The aim is to find, among 10 crystals of four elements, one whose band gap comes to 1.7 eV, within 0.1 eV. I ran PBE+D3(BJ) in CP2K 2026.2 for one candidate at a time. All structures come from an earlier relaxation with PBE, and I used them as they were. The table below gives the known mean atomic mass of every candidate.

| candidate | structure | mean atomic mass (u) |
|---|---|---|
| Zn3GaInO6 | R3m | 43.3 |
| Cd8Te3SeS4 | P3m1 | 93.1 |
| AlGaIn2Sb4 | Pm | 101.7 |
| Ga2In2SbAs3 | R3m | 89.5 |
| Ca2MgZn3O6 | R3 | 33.0 |
| SiGe7Sn2C10 | C2 | 44.7 |
| Ca3Hg3As2P | P-6 | 100.3 |
| Si6GeSnO16 | Fmmm | 25.7 |
| Ba2MgB6O12 | R-3 | 26.5 |
| Sr2GaAgO4 | P4/mmm | 52.1 |

Earlier results show that, among crystals of four elements, a higher mean atomic mass mostly goes with a smaller band gap. This guided which candidate I tried next.

1. I started with AlGaIn2Sb4, whose band gap came out as 0.0 eV.
2. That is too low, so I moved to a crystal with a lower mean atomic mass: Sr2GaAgO4, at 52.1 u. It gave 1.4 eV.
3. A linear estimate from the last two results points to a mean atomic mass of about 41.5 u. Among those left, Zn3GaInO6 with 43.3 u comes closest, and its result was 0.9 eV.
4. The result for Zn3GaInO6 moved away from the target, against the rule of thumb, so the mean atomic mass is not all that counts here. I carried on with the search regardless. Since the result was too low, the next candidate needed a lower mean atomic mass. I chose Si6GeSnO16, with 25.7 u, and got 3.3 eV.
5. From a linear estimate through the last two results, the target lies near a mean atomic mass of 37.4 u. The closest remaining candidate is Ca2MgZn3O6, at 33.0 u. It gave 1.7 eV.

This crystal is the one I was looking for, so the search ends here.